**Share of Se replaced by Te needed for a given mean nearest-neighbour distance of AlCuSeS (P-4)**

Which share of Se replaced by Te gives AlCuSeS (P-4) a mean nearest-neighbour distance of 2.3956 Å, within 0.0040 Å? Runs with PBEsol in VASP are used to find it. Runs are available only at 0, 25, 50, 75 and 100 %.

At 50 %, the first run gives 2.3439 Å.

This lies below the target. A single run cannot show the trend, so the next run is at 0 %. The result is 2.3160 Å.

The last change took the value further from the target. The next setting is 100 %. There the value is 2.3928 Å.

The search finished after three runs. The last result is within the tolerance.